# Control of the ionisation energy of MoS2 (P6_3/mmc) through the number of layers

Calculations with GPAW 26.7.0 at the PBE+D3(BJ) level were used to find the number of layers for which the ionisation energy of MoS2 (P6_3/mmc) lies within 0.1 eV of 5.9 eV. Only a fixed set of settings could be run, namely 1, 2, 3 and 5 layers.

A first run at 2 layers resulted in 5.4 eV. The value was too low. Since one run alone does not indicate the direction, a second run followed at 3 layers, giving 5.3 eV. The last step went the wrong way, so I moved to 1 layer, on the other side, which gave 5.9 eV. The result meets the target of 5.9 eV within the tolerance, which ended the search after three runs.